At which pressure does Ti3Co3Si2Ge (P-62m) reach a density of 6.41 g/cm³, within 0.02 g/cm³? I worked this out with PBE calculations in Quantum ESPRESSO. Runs are possible at 0, 3, 6 and 12 GPa and at no setting in between.

The run at 0 GPa came first, with 6.25 g/cm³.

With the current value too low, and given that pressure raises the density, the sensible next step was 3 GPa. It produced 6.35 g/cm³.

A straight line through the last two runs reaches the target at about 4.8 GPa. The nearest setting available is 6 GPa, which gave 6.45 g/cm³.

Neither of the adjacent settings 3 GPa and 6 GPa gets within the tolerance, although 6.41 g/cm³ lies between what they give. The best of them is 6 GPa, with 6.45 g/cm³. By linear interpolation the target would be reached at about 4.8 GPa, which is not one of the available settings.